Among 9 crystals of space group R-3m that contain copper, we seek one with a degree of spin polarisation near the Fermi level of 39 % within 2 %. The calculations use PBE as implemented in SIESTA, one candidate at a time.

For guidance, the known mean atomic mass of each candidate appears below.

| candidate | mean atomic mass (u) |
|---|---|
| Co3Cu | 60.1 |
| Ni2Cu5 | 62.2 |
| Co3Ni3Cu2 | 60.0 |
| Al2Co3Cu3 | 52.7 |
| Al2Co2Cu | 47.1 |
| MnCu | 59.2 |
| MgCuO2 | 30.0 |
| CoCu3 | 62.4 |
| Al2Cu3Ru3 | 68.5 |

Among crystals of space group R-3m that contain copper, those with a higher mean atomic mass mostly have a lower degree of spin polarisation near the Fermi level, according to earlier results. The search uses this trend. The search begins with Al2Co3Cu3. Its degree of spin polarisation near the Fermi level is 61 %. Since the value is above the target, we try Ni2Cu5, with a higher mean atomic mass of 62.2 u. This gives 16 %. By a linear estimate, the target corresponds to a mean atomic mass of about 57.3 u. MnCu, at 59.2 u, is the nearest remaining choice. It yields 38 %. It matches 39 % within the tolerance. The search ends after three runs.